For a set of 13 crystals that contain tungsten, a candidate with a Young's modulus of 329.5 GPa, within 7.0 GPa, was sought. The calculations were performed with SevenNet and SevenNet-l3i5, one candidate at a time. Below, the volume per atom known from earlier calculations is tabulated for each of the candidates.

```
candidate   structure  volume per atom (Å³)
W2MoO9           Cmmm                  15.6
Ti3Co8W           R3m                  12.2
TiAl4W           Amm2                  15.4
Nb2Co7WMo3        R3m                  13.1
BaCaW2S6       P4/mmm                  22.1
ZrAl6W         P4/mmm                  16.2
CrW3B8           P3m1                   9.0
Rb2WCl6         Fm-3m                  30.2
TaW5             Cmmm                  16.4
W3SnC           Pm-3m                  15.3
FeNiW6           Pm-3                  15.1
WMo3Si8          C2/m                  13.6
GaWN2        P6_3/mmc                  10.7
```

Among crystals that contain tungsten, a larger volume per atom has been found in earlier results to go mostly with a lower Young's modulus, and the selection was guided accordingly. A value of 243.4 GPa was obtained for the first candidate, W2MoO9. The value being below the target, the next candidate was GaWN2, which has a smaller volume per atom (10.7 Å³). It gave 169.4 GPa. Contrary to expectation, the value obtained for GaWN2 lies further from the target, showing that the volume per atom alone does not govern the outcome. The search was continued. A crystal with a smaller volume per atom was required, since the result was too low. For CrW3B8, with 9.0 Å³, the calculation yielded 329.5 GPa. With this value, the crystal sought was found, and no further candidates were examined.